Target: a maximum zone-centre phonon frequency without LO shift of 624 cm⁻¹, within 20 cm⁻¹. Candidates: 9 crystals of three elements. I calculate them one by one with PET-MAD-S 1.6, in UPET.

Each candidate's bulk modulus, taken from earlier calculations, is shown below.

| candidate | structure | bulk modulus (GPa) |
|---|---|---|
| AgAuSn2 | P-3m1 | 64.4 |
| TiNbN2 | R3m | 210.6 |
| HfMoN2 | Pnnm | 300.8 |
| GaPd2Sb | Pmn2_1 | 106.5 |
| Ge3SnSe8 | P-4 | 19.5 |
| TiNbSi2 | R-3m | 133.0 |
| Cd2P2O7 | C2/m | 118.0 |
| NaSrSb | P-62m | 29.8 |
| Ga5InSb6 | Cm | 47.0 |

Among crystals of three elements, a higher bulk modulus has mostly gone with a higher maximum zone-centre phonon frequency without LO shift in earlier results. This guides my choice.

First candidate: TiNbN2. Result: 582 cm⁻¹. Below target. The next choice is HfMoN2, with a higher bulk modulus of 300.8 GPa, giving 624 cm⁻¹. That is the crystal sought. I needed two runs to find it.